For ZrMnIrGe (F-43m), the share of Ge replaced by Si was sought at which the calculated density equals 11.58 g/cm³ within 0.06 g/cm³. All runs used PBEsol in the unnamed plane-wave code. Runs are restricted to 0, 33.3, 66.7 and 100 %.

A value of 10.81 g/cm³ is obtained in the first run, at 100 %. The first run was made at one end of the available range, and its result was too low. Only settings on one side of it therefore remain, and the next run uses 33.3 %, which gives 11.42 g/cm³. Still short of the target, the search continues further on at 0 %, where the result is 11.71 g/cm³. Between the adjacent settings 0 % and 33.3 % the results enclose 11.58 g/cm³ without either lying within the tolerance. A linear estimate between them gives about 15 %. The closest of the computed results is 11.71 g/cm³, obtained for 0 %.